**Biaxial strain in the (0001) plane required for a given mean nearest-neighbour distance of SrBiAsO6 (P312)**

For SrBiAsO6 (P312), the biaxial strain in the (0001) plane is varied until the mean nearest-neighbour distance equals 1.957 Å within 0.002 Å. Each run uses HSE06 in the unnamed code. Only the settings -2.4, -1.2, 0, +1.2 and +2.4 % are accessible to the calculations.

The first run, at 0 %, gives 1.949 Å. With the result too low, the search turns to the side indicated by physics: stretching a crystal usually moves its atoms apart. Accordingly, +2.4 % is run next and returns 1.967 Å. The last two runs define a straight line that meets the target at about +1.1 %. At +1.2 %, the nearest setting available, the result is 1.958 Å. With this result inside the tolerance of the target, the search is complete.